The question is which of 10 elemental crystals has a transverse speed of sound of 4.120 km/s, to within 0.100 km/s. To answer it, we calculate the transverse speed of sound candidate by candidate, using optB86b-vdW in VASP.

From earlier calculations we already know the volume per atom of each candidate. Here they are:

\begin{tabular}{lrr}
\hline
candidate & structure & volume per atom (Å³) \\
\hline
Sn & diamond & 35.862 \\
Fe & bcc & 11.022 \\
Ru & fcc & 13.617 \\
Ge & P6\_3/mmc & 23.905 \\
Ge & I4/mmm & 25.361 \\
Si & diamond & 20.290 \\
Ru & hcp & 13.483 \\
Co & fcc & 10.589 \\
C & diamond & 5.694 \\
Sn & P6\_3/mmc & 35.776 \\
\hline
\end{tabular}

We can use a trend seen in earlier results for elemental crystals. Those with a larger volume per atom mostly have a lower transverse speed of sound, which tells us where to look. First we calculate Ru (fcc) and get a transverse speed of sound of 3.911 km/s. To bring the value up, we go to a crystal with a smaller volume per atom: Ru (hcp), at 13.483 Å³. This gives 4.084 km/s. This is the one we were after, with the target of 4.120 km/s met, and the search ends after two runs.